The question here is at which share of S replaced by Se the density of BaAg2GeS4 (I-42m) reaches 5.312 g/cm³, within 0.040 g/cm³. Calculations with SevenNet-l3i5 in SevenNet 0.13.0 answer it. Keep in mind that we can only run the calculations at 0, 25, 50, 75 and 100 %, so the answer has to be one of those settings.

A first run at 50 % gives 5.139 g/cm³. That is too low, and one run alone does not tell which way to go, so the second run is at 100 %. It gives 5.523 g/cm³. A straight line through the last two runs reaches the target at about 73 %. The nearest setting available is 75 %, which gives 5.336 g/cm³. That is close enough to 5.312 g/cm³, so no further runs were needed.

So you can follow the steps, I have put all the runs in a table in the order they were made.

| share replaced (%) | density (g/cm³) |
|---|---|
| 50 | 5.139 |
| 100 | 5.523 |
| 75 | 5.336 |